The aim is to find the share of B replaced by Ga that brings the shear modulus of BP (zinc blende) to 96 GPa, with a tolerance of 4 GPa. Runs were done with PET-OMAD-S in UPET. Apart from 0, 25, 50, 75 and 100 %, no settings are accessible to the runs.

The first run, at 50 %, gives 71 GPa. The value is below the target. Since a single run does not show which way to go, a second one was made at 0 %, giving 134 GPa. The linear estimate based on the last two points is about 30 %. Since 25 % is the nearest setting that can be used, it was run next and yields 96 GPa. The target of 96 GPa is thus met within tolerance, and the search stops here.